## Selecting from crystals of space group P-3m1 by effective hole mass

An effective hole mass of 1.190 mₑ, within 0.050 mₑ, is sought among 14 crystals of space group P-3m1, calculating the candidates one by one with r2SCAN in the unnamed code.

Earlier calculations supply the minimum direct gap of the candidates, which the table below collects.

```
candidate   minimum direct gap (eV)
Ti3SnPb2O9                    1.631
YSc2N3                        1.116
ScAl2InO6                     3.829
Hf2GeO6                       2.803
Mg3ZrSn2O9                    2.289
HfSiO4                        4.356
SrCaO2                        3.832
Sc2GaN3                       2.382
Y2O3                          5.200
Hf3SnPb2O9                    2.596
Mg2SnSe3                      1.346
SrCa2F6                       7.949
Zr3SnPb2O9                    2.644
Sc5GaN6                       1.616
```

In crystals of space group P-3m1, as earlier results show, the effective hole mass mostly rises with the minimum direct gap, being larger where the minimum direct gap is larger, and the choice follows this.

1. The first candidate is YSc2N3, with an effective hole mass of 0.361 mₑ.
2. The result is too low, which points to a larger minimum direct gap. The next candidate is therefore ScAl2InO6, with a minimum direct gap of 3.829 eV, and it gives 1.596 mₑ.
3. A straight line through the two latest results suggests a minimum direct gap near 2.937 eV. The remaining crystal closest to it is Hf2GeO6 (2.803 eV), with a result of 1.027 mₑ.

No untried candidate has a minimum direct gap between 2.803 eV and 3.829 eV, the interval indicated by the results and by the rule guiding the search. The search therefore stops, with the 1.027 mₑ of Hf2GeO6 as the nearest result.